### Searching among crystals that contain carbon for a chosen band gap on the k-point mesh

Calculations with PBE+U, run in VASP 6.6.1, are used here to find which of 11 crystals that contain carbon has a band gap on the k-point mesh of 2.67 eV, within a tolerance of 0.10 eV, testing one candidate at a time. Zero stands for any gap under 0.1 eV. To guide the choice, the table below gives the mean atomic mass of each candidate, which is known in advance.

```
candidate,structure,mean atomic mass (u)
EuGdReC2,Pnma,104
CdCoC2O6,R-3,29
MnTl2C2O6,R-3,53
SrNiCO4,Ccc2,32
Sr4V2CO9,Imm2,38
BaFeC2O6,R-3c,31
SmEuB4C8,P4/mmm,32
GdIrC2,Pnma,93
GdMoC3,Pmmn,58
MnPbCO4,Pnma,48
EuPt2C,P6_222,139
```

Among crystals that contain carbon, a higher mean atomic mass has mostly gone together with a smaller band gap on the k-point mesh in earlier results, and the search makes use of this.

Starting with Sr4V2CO9, we find a band gap on the k-point mesh of 1.38 eV. This is too low, so the next candidate should have a lower mean atomic mass: CdCoC2O6, with 29 u. It gives 2.63 eV. This result is within the tolerance, and so this crystal is the answer to the search.